**Screening of films that contain platinum for a target maximum atomic spin moment**

Calculations with WC in FLEUR MaX-R8.1 are used to find, among 11 films that contain platinum, one with a maximum atomic spin moment of 0.918 μB within 0.090 μB. Each calculation treats a single candidate. Structural relaxation preceded the calculations and was carried out with PBE. For each candidate, the table below gives the density of states near the Fermi level obtained in previous calculations.

```
candidate        crystal structure                     film  DOS within 0.2 eV of the Fermi level (states/eV per atom)
CoPt(101)                   P4/mmm                   10.9 Å                                                      1.207
Ni2Pd3Pt5(101)                   –  11 Å, Ni at the surface                                                      1.961
Fe2NiPt3(001)                 P2/m                    6.6 Å                                                      1.134
Co2PdPt(110)                  Pmmm                    8.7 Å                                                      1.280
CoNiPt(001)                      –  13 Å, Pt at the surface                                                      1.274
FeCo2Pt(110)                     –   8 Å, Pt at the surface                                                      1.052
AlCo2Ni2Pt(001)                  –  13 Å, Al at the surface                                                      1.155
Ni3Pt(111)              Cu3Au type                    4.2 Å                                                      1.856
NiPdPt2(110)                  Pmmm                    8.9 Å                                                      1.732
MnPt3(111)              Cu3Au type                   11.3 Å                                                      0.933
Co2Ni2PdPt(001)                  –  13 Å, Pd at the surface                                                      1.294
```

Within films that contain platinum, those with a higher density of states near the Fermi level have in earlier results mostly shown a smaller maximum atomic spin moment. The next candidate is chosen with this in mind.

Starting with Fe2NiPt3(001), one obtains 3.143 μB.

The result exceeds the target. The next candidate is therefore Ni3Pt(111), whose density of states near the Fermi level is higher at 1.856 states/eV per atom. Its result is 0.780 μB.

The last two results, connected by a straight line, point to a density of states near the Fermi level of about 1.814 states/eV per atom. The next candidate is therefore NiPdPt2(110), whose density of states near the Fermi level of 1.732 states/eV per atom is closest. Its result is 0.893 μB.

This crystal is therefore the one sought, and the search ends.